At what pressure does NbWCN (P3m1) arrive at a lattice parameter a of 3.021 Å, give or take 0.002 Å? The search below answers this with PBEsol calculations in VASP 6.6.1. Because runs can only be performed at 0, 3, 6, 9 and 12 GPa, the question comes down to choosing among these settings.

At 6 GPa, the opening run comes out at 3.005 Å. It is known that pressure usually shortens the lattice parameters. Since the value found so far is too low, the search shifts accordingly to 0 GPa, where the result is 3.025 Å.

The runs at 0 GPa and 6 GPa fall on either side of the target, so the next one goes to 3 GPa, between them, giving 3.015 Å. Settings 0 GPa and 3 GPa sit next to each other in the available range, and the target of 3.021 Å falls between their results. Neither is close enough to count, however. The best that can be offered is 0 GPa, which gives 3.025 Å, together with a linear estimate of about 1.2 GPa for where the target would be reached.